Finding a crystal with a target ionisation energy among films that contain barium

Our target is an ionisation energy of 4.8 eV, with a tolerance of 0.1 eV, somewhere among 10 films that contain barium. We calculate the candidates one by one with PBE in VASP 6.6.1. We start from the band gap of the candidates, taken from earlier calculations and collected in the table below.

```
candidate         crystal structure    film  band gap (eV)
BaCd2As2(10-11)               P-3m1   3.5 Å          0.920
BaSiN2(001)                    Cmce  11.5 Å          1.894
BaSrF4(100)                  Pmn2_1   4.0 Å          6.387
BaS(001)                  rock salt  16.1 Å          2.132
Ba2LaTaO6(010)                 C2/m  12.3 Å          2.320
Ba3Zn2As4(010)                 C2/m   4.5 Å          0.406
Ba2PdO3(100)                   Immm   3.9 Å          0.462
BaCd2BiSb(11-20)               P3m1   7.4 Å          0.244
BaZnPF(100)                  P4/nmm   8.3 Å          1.192
Ba2YNbO6(110)                 Fm-3m  12.0 Å          2.513
```

To choose the next candidate, the workflow relies on earlier results for films that contain barium: in these, a larger band gap mostly comes with a higher ionisation energy. For the first candidate, Ba3Zn2As4(010), the calculation gives 2.7 eV. The target lies above this result, so the search continues with Ba2YNbO6(110), which has a larger band gap of 2.513 eV. It yields 5.2 eV. Fitting a straight line to the last two results places the target at a band gap of about 2.176 eV. BaS(001), at 2.132 eV, is the closest of those left, and its result is 4.2 eV. A linear estimate based on the last two results points to a band gap of about 2.361 eV. The nearest candidate still available is Ba2LaTaO6(010), with 2.320 eV. It gives 4.9 eV. This crystal therefore meets the target of 4.8 eV, and the search is complete after four runs.